**Which of the crystals that contain selenium had the wanted band gap**

Which of 12 crystals that contain selenium had a band gap of 2.55 eV, within 0.10 eV? The band gap was calculated for one candidate at a time with HSE06@PBE in GPAW. The calculations started from structures that had already been relaxed with PBEsol. The mean atomic mass was already known for every candidate, as the table below lists.

| candidate | structure | mean atomic mass (u) |
|---|---|---|
| Na3CaYSe4 | P-43m | 57.1 |
| Zn3CdSeS3 | R3m | 60.5 |
| NaInSe2 | I4/mcm | 73.9 |
| Sb2As2Te5Se | Cm | 111.0 |
| ZnCd4Se3S2 | Cm | 81.6 |
| SrPbSe2 | R-3m | 113.2 |
| BaLiAgGeSe4 | I-4 | 80.1 |
| BiSbSe3 | Cc | 113.5 |
| AlInHgSe4 | I-4 | 94.0 |
| Zn4Be2Se3S3 | Cm | 51.1 |
| MgZn3Se4 | Cm | 67.0 |
| Mg2TeSe | P-4m2 | 63.8 |

The choice of candidates drew on a pattern seen earlier in crystals that contain selenium: where the mean atomic mass was higher, the band gap was mostly smaller.

1. The calculation for ZnCd4Se3S2, the first candidate, gave 1.65 eV.
2. Since the value was below the target, Zn3CdSeS3 was tried next, with a lower mean atomic mass of 60.5 u. The result was 2.57 eV.

This was the crystal in question, since its value lay within the tolerance of the target.